This section determines, by GLLB-SC calculations in GPAW, the strain along [100] under uniaxial stress that brings the minimum direct gap of ZrSi2O6 (C2) to 9.084 eV within 0.006 eV. The atomic positions and cell shapes come from an earlier relaxation with PBE. Runs can be performed at -2, -1, 0, +1 and +2 %, and at no other setting.

The search begins at +2 %, where the value obtained is 8.997 eV. With +1 %, the next run gives 9.040 eV. This setting was chosen because the first run, made at the outermost available setting, gave a value below the target, which leaves settings on one side only. Assuming a straight line through the last two results, the target lies near 0.0 %. The run is made at the closest available setting, 0 %, and gives 9.081 eV. With this result the target of 9.084 eV is reached within the tolerance, and the search stops.